The goal is a band gap of 1.51 eV, to within 0.10 eV, among 12 crystals of space group C2/c that contain nitrogen. Candidates are calculated one after another with PBEsol in VASP 6.6.1.

Table: mean nearest-neighbour distance of each candidate, from earlier calculations.

```
candidate  mean nearest-neighbour distance (Å)
Hf2N2O                                  2.0749
Hf4CN3                                  2.2471
YSc2In2N5                               2.2482
VWN2                                    2.1014
ZrHf3N4                                 2.2373
BaC2S2N2                                1.5416
HfNb2CN2                                2.1815
SrC2S2N2                                1.5192
YScAlN3                                 2.1349
YAl2N3                                  2.0461
Zn3Al2N4                                1.8671
YSc2N3                                  2.2535
```

The mean nearest-neighbour distance serves as a guide here, since earlier results for crystals of space group C2/c that contain nitrogen show that a larger mean nearest-neighbour distance mostly comes with a smaller band gap. First run: BaC2S2N2, giving 3.83 eV. Too high, so next comes a crystal with a larger mean nearest-neighbour distance: YAl2N3, at 2.0461 Å. It gives 1.58 eV. This crystal matches the target value 1.51 eV, so the search stops after two runs.